The question considered is which biaxial strain in the (001) plane brings the density of MgH2 (Pbcn) to 1.41 g/cm³, with a tolerance of 0.01 g/cm³. It is answered by vdW-DF-cx calculations in SIESTA 5.4.2. Results exist for the settings -2, -1, 0, +1 and +2 % only. Intermediate settings were not computed.

A first calculation at +2 % gives 1.39 g/cm³. As stretching a crystal usually lowers its density, and the value obtained so far was too low, the search continued with 0 %. The result was 1.43 g/cm³. On a straight line through the last two results, the target lies at approximately +1.0 %. At +1 %, the closest available setting, the value is 1.41 g/cm³. The search therefore ends, having required three runs in total.